NaI (rock salt), volume per atom. Want 27.68 Å³, within 0.40 Å³. Will scan share of Na replaced by Li. PBEsol calculations in VASP. The available settings are 0, 25, 75 and 100 %. Nothing in between can be run.

At 0 % the value is 32.90 Å³. The value from the first run was too high. That run was already at an end of the available settings. So the search moves to the one side left. Next is 25 %, with 31.29 Å³. From a straight line through the last two results: about 81 %. Nearest setting, 75 %, gives 27.74 Å³. This is within the tolerance of the target. The search ends.